## Finding the pressure that gives Mg2Pb (antifluorite) a chosen volume per atom

For Mg2Pb (antifluorite) we are looking for the pressure that gives a volume per atom of 24.879 Å³, with a tolerance of 0.100 Å³. The calculations use PBE+D3(BJ) in GPAW 26.7.0. The settings we can run are 0, 2, 4 and 6 GPa, and those are the only ones available to us.

First we try 0 GPa. The result is 25.981 Å³.

The value so far is too high. We know that pressure lowers the volume per atom, so the next setting should be on the side this points to. That is 4 GPa, and it gives 23.946 Å³.

Putting a straight line through the last two results puts the target at roughly 2.2 GPa. The closest setting is 2 GPa, and there we get 24.845 Å³.

This is close enough to 24.879 Å³, and we can stop after three runs.